Which of 10 crystals that contain cadmium has a band gap of 1.735 eV, within 0.080 eV? The band gap is calculated for one candidate at a time, with mBJ in VASP 6.6.1. Relaxation of the structures was done earlier, with PBE.

The mean atomic mass is known for all candidates. It is listed below.

| candidate | structure | mean atomic mass (u) |
|---|---|---|
| CdSnO3 | R-3 | 55.8 |
| Mg2Cd3Te4Se | R3m | 97.5 |
| Cd6Te2SeS3 | P3m1 | 92.1 |
| BeCd2SeS2 | P3m1 | 62.8 |
| Cd2HgSe3 | Imm2 | 110.4 |
| Zn5CdS6 | P3m1 | 52.6 |
| ZrHfCd2O6 | R3 | 59.1 |
| Cd3SeS2 | P3m1 | 80.1 |
| Zn2Ga2CdGeO8 | Cm | 41.7 |
| Cd4TeSeS2 | Pm | 90.0 |

Among crystals that contain cadmium, a higher mean atomic mass mostly goes with a smaller band gap. This follows from earlier results and guides the search. We start with CdSnO3, which gives 2.820 eV. The result is above the target. The next choice is Cd4TeSeS2, with a higher mean atomic mass of 90.0 u. It gives 1.442 eV. A linear estimate from the last two results gives a mean atomic mass of about 82.7 u. The closest remaining candidate is Cd3SeS2, at 80.1 u. It gives 2.052 eV. The screening stops here with no hit. By the guiding rule and the data so far, the mean atomic mass of the wanted crystal should lie between 80.1 u and 90.0 u. Among the untried candidates, none has a mean atomic mass in this window. The closest value came from Cd4TeSeS2: 1.442 eV.